The question is at which biaxial strain in the (0001) plane the mean nearest-neighbour distance of MoSnS4 (P-6m2) comes to 2.4963 Å, within 0.0010 Å. The runs use LDA in CP2K 2026.2. The choice of setting is limited to -0.75, 0, +0.75 and +1.5 %.

First run at 0 %. Result: 2.4812 Å.
Result so far: too low. From physics, stretching a crystal usually moves its atoms apart. The search therefore continues with +1.5 %, which gives 2.4969 Å.
This is close enough. The search stops.
An interpolation between runs gives about +1.443 % for exactly 2.4963 Å.